### Search of crystals that contain hafnium for a given formation energy

Which of 13 crystals that contain hafnium has a formation energy of -1.3698 eV/atom, within 0.1000 eV/atom? The formation energy is calculated with PBEsol in VASP, one candidate at a time. The volume per atom of each candidate is known from earlier calculations:

```
candidate,volume per atom (Å³)
Hf3Ti3N4 (R32),12.25
Hf4Hg3SnO12 (Im-3),12.91
MgHf4ZnO10 (Amm2),13.13
Sc2HfNbAg4 (Pmm2),18.29
ZrHfTi2O8 (C2/m),11.44
Hf2FePt3 (R-3m),16.10
Hf2Mo2N3 (R3m),11.98
Hf3C2N (I4/mmm),11.92
Hf3Sn3P5N3 (P-6),22.75
Ca2HfSnO6 (Fm-3m),13.19
Hf5CuSn3 (P6_3/mcm),19.86
HfTi2Pb3O9 (Cm),12.94
HfTi5C2N2 (C2),11.76
```

For crystals that contain hafnium, earlier results link a larger volume per atom mostly to a higher formation energy. The search uses this to choose candidates.

The first candidate is Hf2Mo2N3, with a formation energy of -0.7066 eV/atom.

Too high, hence a smaller volume per atom. ZrHfTi2O8, at 11.44 Å³, gives -3.3187 eV/atom.

Too low. Next is Hf3C2N, whose volume per atom is larger at 11.92 Å³, giving -1.3995 eV/atom.

Hf3C2N meets the target of -1.3698 eV/atom with -1.3995 eV/atom, after three runs.